Among 9 crystals that contain oxygen, we looked for a crystal whose density of states near the Fermi level came to 0.31 states/eV per atom, to within 0.02 states/eV per atom, running N12 in VASP 6.6.1 for one candidate at a time. Here is the volume per atom for each candidate, as known from earlier calculations.

```
candidate         structure  volume per atom (Å³)
BaGeO3     cubic perovskite                 11.85
As2SeO2              I4/mmm                 13.77
Ca2LiRuO6              I4/m                 10.85
VO2                  rutile                  9.55
Sr2LiRuO6              I4/m                 11.75
Ba2LiRuO6             Fm-3m                 12.79
BaCu3O4                Cmmm                 14.82
BeCu3O4               P-43m                  9.83
Pb2SO                  Pmma                 21.29
```

Earlier results for crystals that contain oxygen showed that those with a larger volume per atom mostly had a lower density of states near the Fermi level. We used that to guide the choice. We started with Sr2LiRuO6, which gave 0.52 states/eV per atom. That was too high, so the next crystal had a larger volume per atom. It was BaCu3O4, with 14.82 Å³, and it gave 0.32 states/eV per atom. That matched the target of 0.31 states/eV per atom, and the search ended after two runs.